This entry determines the strain along [0001] under uniaxial stress at which the volume per atom of NiSb (NiAs type) reaches 17.04 Å³, within 0.02 Å³, using r2SCAN calculations in VASP. Runs exist for -2, -1, 0, +1 and +2 % only.

Starting at +2 % yields 17.28 Å³. Given that stretching a crystal usually gives it more volume, and that the present result is too high, the search continues with 0 %. The value there is 17.12 Å³.

A straight line through the last two runs reaches the target at about −1.0 %. The nearest available setting is −1 %, which gives 17.04 Å³. Here the result is close enough to 17.04 Å³ to fall within the tolerance, which ends the search.